# Adjusting the strain along [0001] under uniaxial stress to obtain a chosen minimum direct gap for Al5GaN6 (P3m1)

The aim is to find the strain along [0001] under uniaxial stress at which the minimum direct gap of Al5GaN6 (P3m1) reaches 5.098 eV, within 0.020 eV. Calculations with G0W0@PBE in VASP 6.6.1 are used to answer this. The geometries of the crystals come from an earlier relaxation with PBEsol. Only the settings -2.4, -1.2, 0, +1.2 and +2.4 % were available for the runs.

Starting from +1.2 %, the first result is 4.841 eV. As the result is too low and the direction of change is not yet known, we try 0 % next and obtain 4.980 eV. A linear estimate from the last two results places the target near −1.0 %, so the next run is at −1.2 %, the closest available setting. It yields 5.103 eV. The result lies within the tolerance, and the search is complete after three runs.